**Worked example: which pressure yields the wanted density for HfTiO4 (Pmn2_1)**

Exercise: find the pressure for which the density of HfTiO4 (Pmn2_1) equals 6.94 g/cm³ to within 0.01 g/cm³. We use PBE, as implemented in VASP. The calculations are limited to the settings 0, 2, 4 and 6 GPa.

The first run is at 0 GPa. It gives 6.88 g/cm³. The value so far is too low. We know that pressure raises the density. This tells us which side to search. The next setting is 2 GPa, and it gives 6.95 g/cm³.

The value matches the target within the tolerance. The search is complete after two runs. For exactly 6.94 g/cm³, interpolation between the runs suggests about 1.71 GPa.